For GaN (wurtzite), the shear strain between [11-20] and [0001] is sought that brings the minimum direct gap to 1.776 eV, within 0.006 eV, using PBEsol calculations in VASP 6.6.1. The accessible settings are limited to 0, +1.5, +3 and +4.5 %.

A first calculation at +1.5 % returns 1.873 eV. One run cannot show the direction for a value above the target. A run at 0 % is added and gives 1.901 eV. The direction was wrong. At +4.5 %, on the other side, the value is 1.778 eV. This matches the target within the tolerance. The search ends here, after three runs.